### Matching the volume per atom of ZrTiSiGe (Pm) to a target through the pressure

At which pressure does the volume per atom of ZrTiSiGe (Pm) reach 15.020 Å³, within 0.070 Å³? Calculations with PET-OMAD-S in UPET answer this. The calculations are limited to 0, 4, 8 and 12 GPa.

The first run, at 8 GPa, gives 15.422 Å³. Because pressure lowers the volume per atom, a result that is too high points to 12 GPa. That run gives 15.031 Å³. The result is within tolerance, which ends the search after two runs.